Target: lattice parameter a of SiC (rock salt) equal to 4.0457 Å, within 0.0008 Å. The share of Si replaced by Al needed is found from r2SCAN calculations in VASP. Only the settings 0, 3.7, 6.25 and 12.5 % are available for calculation.

Run 1, at 6.25 %: 4.0360 Å.

The value is below the target. A second run at 0 % is made to find the direction and gives 4.0292 Å.

By a straight line through the two latest results, the target lies at about 15.2 %. The run at 12.5 %, nearest to it, gives 4.0454 Å.

This meets the target of 4.0457 Å within the tolerance. No further runs were made.